**Tuning the density of Hf2Nb2Mo2C5 (Cm) by biaxial strain in the (001) plane**

The aim was to find the biaxial strain in the (001) plane at which the density of Hf2Nb2Mo2C5 (Cm) came to 9.79 g/cm³, within 0.02 g/cm³. The runs used r2SCAN in VASP 6.6.1. Only a fixed set of settings was available for the simulations: -1.6, -0.8, 0, +0.8 and +1.6 %.

The initial run was made at +1.6 % and gave 9.56 g/cm³.

With the current value too low, the search drew on a basic fact: stretching a crystal usually lowers its density. Following it, the next run was made at 0 % and gave 9.78 g/cm³.

This result fell within the tolerance, so no further runs were needed. In all, the search took two runs.